For NbWSe4 (P-6m2), the share of Se replaced by Cl was sought at which the lattice parameter a equals 3.3156 Å, within 0.0020 Å. The answer was obtained from PBE+D3(BJ) calculations in the unnamed plane-wave code. No runs can be made at settings other than 0, 2.78, 6.25 and 25 %.

At 0 %, the first run gave 3.3484 Å.

Since the first run already used an extreme setting and its value came out too high, the search could only continue in one direction. The next run was made at 2.78 %, which gave 3.3424 Å.

The last two runs, joined by a straight line, reach the target at about 15.2 %. The run at 6.25 %, the nearest available setting, gave 3.3364 Å.

A linear estimate from the last two runs puts the target at about 18.3 %, so the nearest setting available, 25 %, was used next. It gave 3.3154 Å.

This agrees with the target of 3.3156 Å within the tolerance. In total, four runs were made.